**Target density within a group of crystals of space group P4/mmm that contain silicon**

This entry searches 12 crystals of space group P4/mmm that contain silicon for one with a density of 6.80 g/cm³, within 0.10 g/cm³. Candidates are calculated one by one with PET-OMAD-S in UPET. The mean atomic mass of each candidate is already known:

```json
[
  {"candidate": "Ti2CdSi", "mean atomic mass (u)": 59.1},
  {"candidate": "NiRuSi4", "mean atomic mass (u)": 45.4},
  {"candidate": "Co2NiSi3", "mean atomic mass (u)": 43.5},
  {"candidate": "VWSi4", "mean atomic mass (u)": 57.9},
  {"candidate": "Ni6SiGe", "mean atomic mass (u)": 56.6},
  {"candidate": "TiNiSi2", "mean atomic mass (u)": 40.7},
  {"candidate": "NbWSi4", "mean atomic mass (u)": 64.8},
  {"candidate": "Y2InPdSi4", "mean atomic mass (u)": 63.9},
  {"candidate": "ZrSiN2", "mean atomic mass (u)": 36.8},
  {"candidate": "CoPdSi4", "mean atomic mass (u)": 46.3},
  {"candidate": "TaWSi4", "mean atomic mass (u)": 79.5},
  {"candidate": "NiPtSi4", "mean atomic mass (u)": 61.0}
]
```

The choice follows a trend seen in earlier results for crystals of space group P4/mmm that contain silicon. There, a higher mean atomic mass mostly means a higher density.

Ni6SiGe is calculated first. It gives 8.84 g/cm³.

That is too high. So the next candidate has a lower mean atomic mass: ZrSiN2, with 36.8 u. It gives 5.53 g/cm³.

By a straight line through the two latest results, the target lies near a mean atomic mass of 44.4 u. Co2NiSi3 is closest among the rest, at 43.5 u, and gives 6.82 g/cm³.

This is the one that was looked for, with the target of 6.80 g/cm³ met.